**A search among crystals of two elements for a chosen maximum zone-centre phonon frequency without LO shift**

The task here is to find, among 11 crystals of two elements, a crystal whose maximum zone-centre phonon frequency without LO shift is 629.62 cm⁻¹ within 20.00 cm⁻¹. Each candidate is calculated in turn with revPBE+D3 in SIESTA 5.4.2.

We begin from the mean nearest-neighbour distance of the candidates, taken from earlier calculations and given in the table that follows.

| candidate | structure | mean nearest-neighbour distance (Å) |
|---|---|---|
| HgTe | wurtzite | 2.83 |
| BN | wurtzite | 1.56 |
| ZnS | wurtzite | 2.34 |
| HgSe | wurtzite | 2.66 |
| LaCl3 | P6_3/m | 2.95 |
| LaI3 | P6_3/m | 3.34 |
| ZnSe | wurtzite | 2.47 |
| ZnO | wurtzite | 2.00 |
| CdS | zinc blende | 2.52 |
| LaBr3 | P6_3/m | 3.14 |
| HgS | wurtzite | 2.54 |

To guide the choice, we rely on earlier results for crystals of two elements: in these, a larger mean nearest-neighbour distance is mostly found together with a lower maximum zone-centre phonon frequency without LO shift. We begin with LaI3, whose maximum zone-centre phonon frequency without LO shift comes out at 121.69 cm⁻¹. The result lies below the target, and we therefore turn to a crystal with a smaller mean nearest-neighbour distance: ZnSe, whose mean nearest-neighbour distance is 2.47 Å. It gives 225.99 cm⁻¹. Since the value is too low, we choose BN, which has a smaller mean nearest-neighbour distance of 1.56 Å. The calculation yields 1125.88 cm⁻¹. A linear estimate based on the last two points places the target at a mean nearest-neighbour distance of roughly 2.06 Å. We therefore calculate ZnO, whose mean nearest-neighbour distance of 2.00 Å is closest, and obtain 519.49 cm⁻¹. The search ends here without a match. Taken together, the results so far and the rule that guided the search place the wanted crystal at a mean nearest-neighbour distance between 1.56 Å and 2.00 Å. However, none of the candidates still untried falls in that interval. The nearest result came from ZnO, with 519.49 cm⁻¹.